Using WC in SIESTA 5.4.2, runs at several settings of the biaxial strain in the (110) plane are made until the density of LaTe (rock salt) lies within 0.010 g/cm³ of 6.590 g/cm³. Calculations are available only at -1.5, -0.75, 0, +0.75 and +1.5 %.

A first calculation at 0 % gives 6.691 g/cm³. It is known that stretching a crystal usually lowers its density. With the value so far too high, the search moves to +1.5 %, which yields 6.589 g/cm³.

The target value 6.590 g/cm³ is reached within the tolerance, which ends the search. An exact value of 6.590 g/cm³ corresponds, by interpolation between the runs, to about +1.485 %.